# Density of BaZrO3 (cubic perovskite) as a function of biaxial strain in the (001) plane

We want the biaxial strain in the (001) plane at which BaZrO3 (cubic perovskite) has a density of 5.69 g/cm³, with a tolerance of 0.02 g/cm³. Each run is a MACE-MPA-0 calculation in MACE 0.3.16. The available settings are 0, +1.5, +3 and +4.5 %. Values between them cannot be run.

The first setting tried is 0 %, which gives 5.96 g/cm³. The next run uses +1.5 % and gives 5.83 g/cm³. This choice follows from two facts: the value so far is too high, and stretching a crystal usually lowers its density. The linear estimate from the last two runs is about +3.1 %. At +3 %, the nearest available setting, the result is 5.70 g/cm³. The value is close enough to the target of 5.69 g/cm³, so no further run is needed.